The pressure at which the lattice parameter a of Si (P6_3/mmc) reaches 3.8150 Å within 0.0040 Å is sought. It is determined by Tersoff calculations with LAMMPS 22 Jul 2025. Runs are restricted to 0, 2, 4 and 8 GPa, and no other settings can be used.

Starting at 0 GPa, the result is 3.8388 Å. It is known that pressure usually shortens the lattice parameters. With the current value too high, 2 GPa was therefore chosen next, and 3.8142 Å was obtained. This is within the tolerance, and the search ends.